Among 16 crystals that contain indium, the task is to identify a crystal whose elastic constant C12 equals 25 GPa within 4 GPa. Each candidate in turn is calculated with LDA in SIESTA.

The following table collects the mean nearest-neighbour distance of every candidate, taken from earlier calculations.

| candidate | structure | mean nearest-neighbour distance (Å) |
|---|---|---|
| In2O3 | R-3c | 2.123 |
| AlInP2 | P3m1 | 2.405 |
| In2BiP | P-4m2 | 2.661 |
| InBPN | R3m | 1.807 |
| LiIn3O2 | R-3m | 1.983 |
| Li3In | Fm-3m | 2.797 |
| InAlSb2 | P3m1 | 2.694 |
| Sc2InN3 | P-3m1 | 2.232 |
| BaInP | P6_3/mmc | 2.932 |
| YSc2InN4 | P4/mmm | 2.258 |
| In2CN | R-3m | 2.345 |
| InAs | zinc blende | 2.620 |
| Li2InPb | Heusler | 2.930 |
| In2AsP | P-4m2 | 2.567 |
| ScInN2 | P3m1 | 2.095 |
| InSb | rock salt | 3.000 |

Earlier results for crystals that contain indium indicate that a larger mean nearest-neighbour distance mostly goes together with a lower elastic constant C12. The choice of candidates was based on this.

As a starting point, YSc2InN4 is calculated, giving an elastic constant C12 of 89 GPa.

This is too high, so a crystal with a larger mean nearest-neighbour distance is tried next: Li3In, whose mean nearest-neighbour distance is 2.797 Å. It gives 26 GPa.

Since this lies within the tolerance, the crystal in question is the one sought, and the search stops after two runs.